Search among crystals that contain tantalum for a given mean nearest-neighbour distance

This entry records a search among 12 crystals that contain tantalum for one with a mean nearest-neighbour distance of 2.1350 Å, to within 0.0200 Å. Candidates are calculated one after another using PBEsol in VASP 6.6.1.

The following table gives the known mean atomic mass of each candidate.

```
candidate            structure  mean atomic mass (u)
Ta4Nb3C7                  R-3m                 77.61
CsTaO3        cubic perovskite                 72.37
TaNb2Ru3                P4/mmm                111.66
TaMo3As4                 P-6m2                 96.06
Ta3Al5                    Pmmm                 84.72
Y4TaNb2SbO16                C2                 45.84
TaCu3Se2S2                Cmm2                 74.21
TaSi2B                    P3m1                 61.98
TaNbN2                    P321                 75.47
K2TaNbO6                    Pm                 44.80
TaV4WC6                    P-6                 53.39
Ta3CrCN3                    Pm                 81.11
```

Earlier results for crystals that contain tantalum show that those with a higher mean atomic mass mostly have a larger mean nearest-neighbour distance. This trend guides the choice of candidates here.

The first calculation, for TaMo3As4, yielded 2.5492 Å. As the value is too high, the search moved to a lower mean atomic mass, choosing TaSi2B (61.98 u). The calculation gave 2.2844 Å. The value lies above the target. The next calculation was for Y4TaNb2SbO16, which has a lower mean atomic mass (45.84 u), and the result was 1.9668 Å. The straight line through the two latest results met the target at a mean atomic mass of about 54.39 u, and TaV4WC6, at 53.39 u, was the nearest candidate left. It gave 2.1243 Å. This identifies the crystal in question, and no further candidates were examined.